Searching bismuth-doped crystals for a target substitution energy

In this example we had 14 bismuth-doped crystals and wanted to find one with a substitution energy of 2.908 eV, within 0.200 eV. We calculated the substitution energy with PBEsol in VASP 6.6.1, one candidate at a time.

We began by looking up the distance to the site's neighbours of each candidate, which earlier calculations had already provided. These values are collected here.

| candidate | crystal structure | defect | mean distance to neighbours (Å) |
|---|---|---|---|
| ZnTe | zinc blende | Bi-doped, cell of 32 atoms | 2.64 |
| ZnCdSe2 | P3m1 | Bi-doped, cell of 32 atoms | 2.74 |
| MgSnSb2 | R3m | Bi-doped, cell of 28 atoms | 3.03 |
| Si3Ge3SnC | Pmm2 | Bi-doped, cell of 32 atoms | 2.70 |
| Hg5TeS4 | I-4m2 | Bi-doped, cell of 50 atoms | 2.81 |
| ZrN | NiAs type | Bi-doped, cell of 36 atoms | 2.45 |
| Cs3Sb2Cl9 | P321 | Bi-doped, cell of 28 atoms | 2.70 |
| TaSiC2 | P3m1 | Bi-doped, cell of 36 atoms | 2.35 |
| Mg8SiGe3 | Pm-3m | Bi-doped, cell of 24 atoms | 2.94 |
| Mg3Ag2Te4 | P-43m | Bi-doped, cell of 36 atoms | 2.86 |
| Ti3NbO8 | Pmm2 | Bi-doped, cell of 24 atoms | 2.25 |
| SiSn | R3m | Bi-doped, cell of 32 atoms | 2.87 |
| Ba2TiSnO6 | Fm-3m | Bi-doped, cell of 40 atoms | 2.17 |
| Zr3Tl | Pm-3n | Bi-doped, cell of 32 atoms | 3.13 |

Our choice was guided by earlier results for bismuth-doped crystals. In those, a larger distance to the site's neighbours had mostly come with a lower substitution energy.

1. As the first candidate we took Bi-doped Si3Ge3SnC. The result was 0.658 eV.
2. We were below the target. Following the rule of thumb, we tried Bi-doped TaSiC2, whose distance to the site's neighbours of 2.35 Å is smaller. The result was 2.956 eV.

Since this matched the target of 2.908 eV closely enough, we had found the crystal we wanted.